The search covers 13 crystals of three elements. The goal is an elastic constant C11 within 10.00 GPa of 341.13 GPa, computed with PET-OMat-S in UPET 0.3.1 for one candidate after another.

From earlier calculations, the candidates have the following volumes per atom:

| candidate | structure | volume per atom (Å³) |
|---|---|---|
| WMo2N3 | P6_3/mmc | 10.10 |
| Ni4GeS8 | F-43m | 17.54 |
| TiGeO4 | F-43m | 23.14 |
| ZrHfO4 | I-4m2 | 14.36 |
| Fe2Ni9Pt | P-3m1 | 11.41 |
| Al5CoNi | R3m | 14.09 |
| MnCrBi2 | P-3m1 | 23.33 |
| In5C3N | P6_3mc | 17.22 |
| Al2GaPt2 | P3m1 | 16.46 |
| HgZnTe2 | P-4m2 | 33.06 |
| ZnAl3Pt12 | P4/mmm | 15.06 |
| Al2AsP | R3m | 22.16 |
| GdLuTe2 | R-3m | 29.11 |

Earlier results for crystals of three elements show that those with a larger volume per atom mostly have a lower elastic constant C11. This guides the choice. For Al2GaPt2, the first candidate, the calculated elastic constant C11 is 218.30 GPa. Since the value falls short of the target, we pick WMo2N3, with a smaller volume per atom of 10.10 Å³. Its result is 555.33 GPa. A straight line through the last two results puts the target at a volume per atom of about 14.14 Å³. Of the remaining candidates, Al5CoNi comes nearest (14.09 Å³) and gives 160.61 GPa. The last two results, joined by a straight line, point to a volume per atom of roughly 12.27 Å³. Among those left, Fe2Ni9Pt is closest at 11.41 Å³, and its result is 332.27 GPa. This crystal is the match, and the search concludes.